## Choice of biaxial strain in the (10-10) plane to reach a specified density for SiBPN4 (R3)

This section determines, by PBEsol calculations in the unnamed code, the biaxial strain in the (10-10) plane that brings the density of SiBPN4 (R3) to 2.36 g/cm³ with a tolerance of 0.01 g/cm³. Runs may be carried out at 0, +1.5, +3 and +4.5 %, and at no other settings.

A first calculation at +3 % returns 2.41 g/cm³. The value so far is too high. Since stretching a crystal usually lowers its density, the next setting lies on the side this indicates, and +4.5 % gives 2.36 g/cm³. The target is reached to within tolerance, and the search ends.